## Mean nearest-neighbour distance of AlInCu2O4 (C2/m) and the strain along [100] under uniaxial stress required for a given value

This entry determines, by calculations with PBE in CP2K, the strain along [100] under uniaxial stress that brings the mean nearest-neighbour distance of AlInCu2O4 (C2/m) to 1.9188 Å within 0.0010 Å. Results can be obtained at -1, -0.5, 0, +0.5 and +1 % and at no other setting.

The search begins at +0.5 %, which gives 1.9280 Å. Given that stretching a crystal usually moves its atoms apart, a value that is too high points towards -0.5 %. The run at that setting gives 1.9185 Å. That result lies within the tolerance, and the search is complete.